Our aim was to find a candidate among 14 crystals that contain sulfur with a band gap within 0.080 eV of 2.498 eV. The calculations were done one crystal at a time in VASP with r2SCAN0. The geometries were relaxed first, using HSE06, and then kept fixed for these calculations. The known mean atomic mass values of the candidates are these:

```
candidate        structure  mean atomic mass (u)
Cu2ZnSnS4              I-4                    55
Zn3Hg2Se4S             R3m                    95
ZnCdCu4Sn2S8            C2                    58
GaCuS2               I-42d                    49
CdPb5S6               C2/m                   112
AlGaTeS2                Cc                    58
Na2ZnSnSe3S             Cm                    62
ZnAg2SnS4            I-42m                    66
Zn3Cd2Se4S             R3m                    77
AlGaTeS2              P4_3                    58
CdCu2SnS4              I-4                    61
Mg5CdS6               C2/m                    36
Na2TiZnSe3S             Cm                    54
Na4TiZn2SnSe6S2         Cm                    58
```

Our choice was guided by earlier results for crystals that contain sulfur, where those with a higher mean atomic mass mostly have a smaller band gap.

For CdCu2SnS4, our first candidate, we get a band gap of 2.105 eV. Since this is too low, the next candidate should have a lower mean atomic mass. We chose Na2TiZnSe3S (54 u) and got 2.556 eV. Since this is within the tolerance of the target, we can stop here.